For GeSnC2 (Cm), the biaxial strain in the (001) plane is sought that yields a mean nearest-neighbour distance of 2.0293 Å, with a tolerance of 0.0009 Å. Answers are obtained from PET-MAD-S 1.6 calculations carried out with UPET. The available runs are restricted to settings of -0.5, 0, +0.5 and +1 %.

At −0.5 %, the first result is 2.0236 Å. The value obtained so far is too low. Since stretching a crystal usually moves its atoms apart, the next run used +0.5 %, which gave 2.0353 Å.

A straight line through the last two runs reaches the target at approximately −0.01 %. The nearest available setting, 0 %, gives 2.0294 Å. With this result inside the tolerance, the search is complete after three runs in total.

The following table summarises all runs in the order in which they were performed.

```
strain (%)	mean nearest-neighbour distance (Å)
-0.5	2.0236
0.5	2.0353
0	2.0294
```